### A target substitution energy among point defects in crystals that contain strontium

We have 11 point defects in crystals that contain strontium and want one with a substitution energy of 2.96 eV, give or take 0.30 eV. The substitution energy is obtained from r2SCAN calculations in the unnamed plane-wave code, for one candidate after another. The distance to the site's neighbours of each candidate is known from earlier calculations and is listed below.

| candidate | crystal structure | defect | mean distance to neighbours (Å) |
|---|---|---|---|
| Ba3SrMo4O16 | P1 | N-doped, cell of 48 atoms | 1.84 |
| Sr2Ti3O8 | C2/m | Sc-doped, cell of 26 atoms | 2.11 |
| BaSrZrTiO6 | P4_2/m | V-doped, cell of 40 atoms | 1.97 |
| SrCl2 | fluorite | Hg-doped, cell of 48 atoms | 3.00 |
| SrAl2GaSi | P-3m1 | Sn-doped, cell of 40 atoms | 2.73 |
| Sr2Ni2SiGe | Pmm2 | As-doped, cell of 24 atoms | 2.38 |
| Sr3Si2Sb4 | C2/c | S-doped, cell of 36 atoms | 2.23 |
| SrCuO2 | P4/mmm | Bi-doped, cell of 32 atoms | 2.18 |
| SrSiO3 | cubic perovskite | Sn-doped, cell of 40 atoms | 2.00 |
| SrCa2Cu3O6 | Cmmm | Cl-doped, cell of 24 atoms | 2.19 |
| SrHfTiPbO6 | Pmm2 | Ni-doped, cell of 40 atoms | 1.90 |

Among point defects in crystals that contain strontium, a larger distance to the site's neighbours has mostly gone together with a lower substitution energy in earlier results, and we use this to choose.

The search begins with N-doped Ba3SrMo4O16, which gives 5.16 eV. That is too high, so next we take a crystal with a larger distance to the site's neighbours: Sc-doped Sr2Ti3O8, whose distance to the site's neighbours is 2.11 Å. It gives 1.85 eV. The linear estimate from the last two results places the target near a distance to the site's neighbours of 2.02 Å. The closest remaining candidate is Sn-doped SrSiO3, at 2.00 Å, which yields 3.03 eV. This is the crystal we were looking for, and the search ends here.